Here the target is a mean nearest-neighbour distance of 2.1754 Å for RbLiTa2O6 (Fm-3m), within 0.0020 Å, and the quantity we vary is the pressure. Calculations are done with PET-OMat-S in UPET. Keep in mind that calculations are available only at 0, 2.5, 5, 7.5 and 10 GPa, so the answer has to be one of these settings.

At 7.5 GPa, the first calculation yields 2.1477 Å.

So far the result is too low. Recall that pressure usually brings the atoms closer together. Following that, we try 5 GPa next and obtain 2.1559 Å.

The linear estimate through the last two runs is about -0.9 GPa. At 0 GPa, the nearest setting available, the result is 2.1740 Å.

That is close enough to the target of 2.1754 Å, and the search ends after three runs.

Below, the runs described above are listed in the order in which they were carried out.

```
pressure (GPa)  mean nearest-neighbour distance (Å)
7.5                                          2.1477
5                                            2.1559
0                                            2.1740
```